This section searches for the strain along [010] under uniaxial stress that gives Nb2PdSe3S3 (Cm) a transverse strain of -0.12 %, with a tolerance of 0.03 %. All runs use PBE+D3(BJ), as implemented in VASP 6.6.1. The available settings are limited to -1.6, -0.8, +0.8 and +1.6 %.

At -1.6 %, the first run yields 0.31 %. So far the value is too high. The next setting, -0.8 %, is chosen on the side indicated by the fact that a crystal that is stretched in one direction usually shrinks across it, and it gives 0.15 %. A straight line through the two latest runs meets the target at roughly +0.55 %. The next run is therefore at +0.8 %, the nearest available setting, giving -0.14 %. This meets the target of -0.12 % within the tolerance, and no further runs are needed.